## Locating a specified Fermi velocity among crystals of the CdI2 type

One candidate at a time, PW91 calculations in FLEUR give the Fermi velocity of 11 crystals of the CdI2 type, until one reaches 3.157 ×10⁵ m/s within 0.100 ×10⁵ m/s. Before these calculations, all structures had been relaxed with PBE. The mean atomic mass of each candidate is already known and is listed below.

| candidate | mean atomic mass (u) |
|---|---|
| Co2Pd | 74.76 |
| RhRu2 | 101.68 |
| Rh2Ir | 132.68 |
| IrRu2 | 131.45 |
| Ti2O | 37.24 |
| CoRu2 | 87.02 |
| PtRu2 | 132.41 |
| Co2Ag | 75.25 |
| Ir2Ru | 161.84 |
| Co2Rh | 73.59 |
| FeCo2 | 57.90 |

The choice of candidate follows a trend from earlier results for crystals of the CdI2 type: where the mean atomic mass is higher, the Fermi velocity is mostly higher as well.

1. The first run, for Ir2Ru, yields a Fermi velocity of 6.315 ×10⁵ m/s.
2. The result lies above the target. Next is FeCo2, whose mean atomic mass of 57.90 u is lower, and the calculation gives 3.106 ×10⁵ m/s.

The result is close enough to the target, and the search stops at this crystal.